## Finding the pressure at which Mg4ZnCdO6 (P2/m) reaches a given static permittivity

The target is a static permittivity of 11.54 for Mg4ZnCdO6 (P2/m), with a tolerance of 0.20. The setting to be varied is the pressure. All runs use PBEsol in VASP 6.6.1. Calculations are available only at the following settings: 0, 4, 8, 12 and 16 GPa.

At 0 GPa, the starting point, the value is 16.51. The value from the first run is too high. That run used the outermost setting, so nothing lies further in that direction. We therefore turn to 4 GPa, and obtain 14.70. Drawing a straight line through the last two points, we expect the target near 11.0 GPa. The run at 12 GPa, the nearest setting, gives 12.44. On a linear estimate, the target lies at about 15.2 GPa. The nearest setting we can use is 16 GPa. There the value is 11.65. This is within the tolerance. No further run is needed.